Question for this entry: which of the 12 crystals that contain silicon reaches a shear modulus of 91.44 GPa (within 3.00 GPa)? Each candidate gets its own PET-OMat-S calculation in UPET. I collected the volume per atom of the candidates from earlier calculations:

| candidate | volume per atom (Å³) |
|---|---|
| Si3Ge5Sn2 (C2) | 24.723 |
| Si5SnPbC5 (P3) | 13.605 |
| RuWSi (P-62m) | 14.151 |
| Fe4Co2SiGe (P-4m2) | 11.367 |
| Ni7RuSi8 (Cm) | 12.377 |
| Pd4Pt2Si3 (Amm2) | 14.641 |
| TaSi3Ge4 (P-43m) | 23.265 |
| SiGe2 (P3m1) | 22.576 |
| Ti4PdPt3Si8 (Pm) | 15.814 |
| Co2Ni2Si7Sn (Fmm2) | 13.888 |
| Ga2SiSe (I-42d) | 23.990 |
| Si3Ge2C (P3m1) | 17.737 |

Earlier results for crystals that contain silicon show that those with a larger volume per atom mostly have a lower shear modulus. I use this to choose the next candidate. Starting with Pd4Pt2Si3, I get a shear modulus of 50.77 GPa. The result is below the target, so I picked Fe4Co2SiGe, with a smaller volume per atom of 11.367 Å³. Result: 91.97 GPa. Good enough: this crystal meets the target, and it took two runs.